Which of 10 crystals that contain silicon has a volume per atom within 0.5 Å³ of 22.9 Å³? Candidates are calculated one by one with GFN1-xTB in tblite.

For each candidate, the mean atomic mass is available in advance:

```
candidate         mean atomic mass (u)
Si5SnC6 (Pm)                        28
Si4Ge5Sn (R3m)                      59
Si5Ge6Sn (P-4m2)                    58
Si7Sn (P-4m2)                       39
HfSi5C6 (Pm)                        33
NbSi3Ge2C2 (Cm)                     43
Si4Ge5Sn (Cm)                       59
Si7Sn (P3m1)                        39
Si8GeSnC10 (R3m)                    27
Si3Ge4Pb (P3m1)                     73
```

Among crystals that contain silicon, a higher mean atomic mass has mostly gone with a larger volume per atom in earlier results. The choice of candidates follows this trend. Starting with Si5Ge6Sn, the result is 23.8 Å³. The value exceeds the target, so the search moves to a lower mean atomic mass. Si7Sn (P-4m2), at 39 u, gives 23.0 Å³. This crystal meets the target, which ends the search.